This search runs through 14 crystals of space group P4/mbm one by one. It stops at a mean nearest-neighbour distance of 2.989 Å, within 0.040 Å. All calculations use PET-MAD-S 1.6 in UPET 0.3.1.

For every candidate, the mean atomic mass is already known:

| candidate | mean atomic mass (u) |
|---|---|
| KAsTe2 | 92.30 |
| KSrI3 | 101.48 |
| Hf2AlNi2 | 100.27 |
| Ga5Mo2 | 77.22 |
| Sr2HfRuO6 | 55.08 |
| Zr2TiSi2 | 57.30 |
| Ta3Ga2 | 136.46 |
| K3SiH7 | 13.86 |
| Pb2CBr2O3 | 79.28 |
| YB4 | 26.43 |
| Ta3Ru5B2 | 106.98 |
| Mo3B2 | 61.89 |
| RbScF4 | 34.40 |
| Ti3Si2 | 39.95 |

Among crystals of space group P4/mbm, a higher mean atomic mass mostly goes with a larger mean nearest-neighbour distance. Earlier results show this. The choice of candidate follows it.

First up: KSrI3, with a calculated mean nearest-neighbour distance of 3.336 Å.

The result exceeds the target. So the search moves to a lower mean atomic mass, picking Ga5Mo2 (77.22 u). The result is 2.664 Å.

Linear estimate for the mean atomic mass: about 88.95 u. Nearest remaining candidate: KAsTe2, at 92.30 u. Result: 2.993 Å.

This is the crystal that was looked for. The search took three runs.